The target is an ionisation energy of 8.821 eV for ZnCd2Cl6 (single layer), within 0.006 eV, and the variable to adjust is the biaxial strain in its plane. Each run was a calculation with HSE06 in VASP 6.6.1. All structures had first been relaxed with LDA, and these relaxed structures were then used for the calculations. In practice, runs were possible at the following settings and no others: 0, +1.2, +2.4 and +3.6 %.

The first run, at 0 %, gives 8.720 eV.
The first run used the setting at one end of the available range, and the value it gave was too low. This meant that only the settings on one side of it were left to try, so the next run used +2.4 %, which gave 8.823 eV.
Since this is within the tolerance, the search stopped at this point, having taken two runs.
An interpolation between the runs suggests that exactly 8.821 eV corresponds to about +2.35 %.